**Search among crystals of space group P-6m2 that contain arsenic for a given density of states near the Fermi level**

This search covers 9 crystals of space group P-6m2 that contain arsenic. It seeks a density of states near the Fermi level of 0.05 states/eV per atom (tolerance 0.01 states/eV per atom) and calculates it with r2SCAN+rVV10 in VASP for one candidate at a time. Structures were relaxed beforehand with PBE+D3(BJ). The table gives the known mean atomic mass for every candidate.

| candidate | mean atomic mass (u) |
|---|---|
| ReAsF | 93 |
| NbBiAs2Cl2 | 87 |
| VBiAs2Cl2 | 80 |
| WAsBr | 113 |
| TaSbAs2I2 | 118 |
| TaMoAs2Cl2 | 83 |
| AlBAs2 | 47 |
| VSbAs2I2 | 96 |
| BiSbAs2Cl2 | 92 |

Earlier results show a pattern for crystals of space group P-6m2 that contain arsenic. Those with a higher mean atomic mass mostly also have a higher density of states near the Fermi level, which guides the next pick.

First: TaSbAs2I2, with a density of states near the Fermi level of 0.73 states/eV per atom. That is too high, so a crystal with a lower mean atomic mass is next: AlBAs2, at 47 u. It gives 0.05 states/eV per atom. With this result the search is complete: this crystal meets 0.05 states/eV per atom.